Calculations with PET-OMat-S+D3(BJ) in UPET were used to determine the strain along [0001] under uniaxial stress at which CdHgAsBr (R3m) attains a density of 6.238 g/cm³, within 0.010 g/cm³. Within this study, runs can be made at -3.6, -2.4, -1.2 and 0 % and at no other setting.

At 0 %, the initial calculation yields 6.171 g/cm³.

At this stage the result was too low. It is known that stretching a crystal usually lowers its density, so −1.2 % was chosen next, giving 6.216 g/cm³.

Continuing beyond the previous setting to −3.6 % gives 6.316 g/cm³.

The runs at −3.6 % and −1.2 % bracket the target. An intermediate run at −2.4 % gives 6.265 g/cm³.

Neither −2.4 % nor −1.2 %, which are neighbouring settings, gives a result within the tolerance, although the target of 6.238 g/cm³ lies between their values. The closest result is that of −1.2 %, namely 6.216 g/cm³. A linear estimate between the two points gives about −1.7 %.

For completeness, the table below gives every run described above in chronological order.

```
strain (%)  density (g/cm³)
0                     6.171
−1.2                  6.216
−3.6                  6.316
−2.4                  6.265
```